At which isotropic strain does the pressure of Pd (fcc) reach -13.3 GPa, within 0.8 GPa? LDA calculations in the unnamed plane-wave code answer this. The set of possible settings consists of -3, -2.5, -2, -1.5, -1, -0.5, +0.5, +1, +1.5, +2, +2.5 and +3 % and nothing in between.

The search begins at +1 %, which gives -6.2 GPa. The current result is too high. We use the fact that compressing the lattice raises the pressure and choose +2 % as the next setting. This run gives -11.4 GPa.

A straight line through the last two runs reaches the target at about +2.37 %. The nearest available setting, +2.5 %, gives -13.7 GPa. We accept this result, since it falls within the tolerance around the target -13.3 GPa. The search ends after three runs.